Task: among 9 sheets that contain niobium, identify one whose work function is 5.0 eV to within 0.1 eV. The work function is obtained with PBE calculations in Quantum ESPRESSO 7.5, one crystal at a time. From earlier calculations, the mean nearest-neighbour distances of the candidates are as follows.

```
candidate   mean nearest-neighbour distance (Å)
Nb2PdSe6                                   2.55
Nb2WMoS8                                   2.44
NbCrS4                                     2.36
NbMoS4                                     2.43
ScNbTe2Se2                                 2.70
NbWSe4                                     2.58
NbSbSe4                                    2.64
TaNbS4                                     2.48
NbWS4                                      2.43
```

We are guided by earlier results for sheets that contain niobium: where the mean nearest-neighbour distance is larger, the work function is mostly smaller.

Candidate 1 is NbMoS4, with a work function of 6.0 eV. Above target, so the next candidate has a larger mean nearest-neighbour distance. This is ScNbTe2Se2, at 2.70 Å, giving 5.1 eV. That matches the target within the tolerance, and the search is complete after two runs.